### Tuning the mean nearest-neighbour distance of CsCdF3 (cubic perovskite) by biaxial strain in the (001) plane

At which biaxial strain in the (001) plane does the mean nearest-neighbour distance of CsCdF3 (cubic perovskite) equal 2.374 Å, within 0.002 Å? The question is answered by PBEsol calculations in GPAW. Results may be obtained at -2.4, -1.6, -0.8 and 0 %, but not at intermediate or other settings.

The initial run is made at -1.6 % and gives 2.387 Å. At this stage the result was too high. It is known that stretching a crystal usually moves its atoms apart. Accordingly, the search moved to -2.4 %, where the calculated value was 2.375 Å. As this is within the tolerance of the target value, no further runs were made. The search required two runs.